# Selecting a crystal by band gap from crystals that contain germanium

Among 12 crystals that contain germanium, which one reaches a band gap of 0.714 eV within 0.100 eV? PBEsol+D3(BJ) calculations in SIESTA test one candidate at a time. All structures come from an earlier relaxation with PBEsol.

The mean atomic mass of the candidates, known in advance, is listed below.

| candidate | structure | mean atomic mass (u) |
|---|---|---|
| Sr2Ge | Pnma | 82.6 |
| Na2In2GeS6 | Cc | 49.1 |
| Si2GeN4 | Cc | 26.4 |
| SiGeN2O | Cm | 28.9 |
| MgGeO3 | Pnma | 29.0 |
| In2SiGeO7 | Cm | 40.2 |
| Ge3N4 | P6_3/m | 39.1 |
| In2Ge2O7 | C2/m | 44.3 |
| GeO2 | C2/c | 34.9 |
| Ge3SnO8 | Immm | 38.7 |
| Si3Ge3N8 | P-6 | 29.6 |
| GeSnO4 | I4_1md | 42.6 |

Among crystals that contain germanium, a higher mean atomic mass has mostly gone with a smaller band gap in earlier results, and the search uses this as a guide.

First comes Si2GeN4. Its band gap is 3.271 eV. This is too high, so the next candidate has a higher mean atomic mass: Na2In2GeS6, at 49.1 u. It gives 2.263 eV. Too high, so the search moves to a higher mean atomic mass. The choice is Sr2Ge, with 82.6 u, which gives 0.344 eV. After three runs, no crystal has been found. The results and the guiding rule place the mean atomic mass of the wanted crystal between 49.1 u and 82.6 u. None of the remaining candidates has a mean atomic mass in this interval. The nearest value, 0.344 eV, belongs to Sr2Ge.